Band gap of crystals of space group Pmm2: search for a target value

Calculations with r2SCAN in the unnamed plane-wave code were made, one candidate at a time, to find which of 10 crystals of space group Pmm2 had a band gap of 1.824 eV within 0.100 eV.

Each candidate's formation energy, known from previous calculations, is shown in the table below.

<table>
<tr><th>candidate</th><th>formation energy (eV/atom)</th></tr>
<tr><td>MnCd3S4</td><td>−0.90</td></tr>
<tr><td>ZrHf5Ni3Pt3Ge6</td><td>−0.93</td></tr>
<tr><td>GaIn5SbP5</td><td>−0.33</td></tr>
<tr><td>PtIrWMo</td><td>−0.32</td></tr>
<tr><td>KLaHf2O6</td><td>−3.54</td></tr>
<tr><td>InCuAg2</td><td>0.02</td></tr>
<tr><td>MgZn2O3</td><td>−2.03</td></tr>
<tr><td>AlGa2InSb4</td><td>−0.23</td></tr>
<tr><td>Hf3SiGe2Sn2O16</td><td>−2.57</td></tr>
<tr><td>VWSiC</td><td>−0.08</td></tr>
</table>

Earlier results for crystals of space group Pmm2 showed that those with a higher formation energy mostly had a smaller band gap. This guided the choice of candidates. For MnCd3S4, the first candidate, the band gap came out as 1.578 eV. Since the value fell short of the target, ZrHf5Ni3Pt3Ge6, with its lower formation energy of −0.93 eV/atom, was taken next, giving 0.450 eV. Against the rule of thumb, ZrHf5Ni3Pt3Ge6 took the result further from the target. The formation energy was clearly not the only factor, and the search continued. Since the value fell short of the target, Hf3SiGe2Sn2O16, with its lower formation energy of −2.57 eV/atom, was taken next, giving 2.571 eV. A linear estimate from the last two results pointed to a formation energy of about −1.99 eV/atom. The nearest remaining candidate was MgZn2O3 (−2.03 eV/atom), which gave 1.851 eV. That result was within the tolerance, and the search among the crystals ended with this one.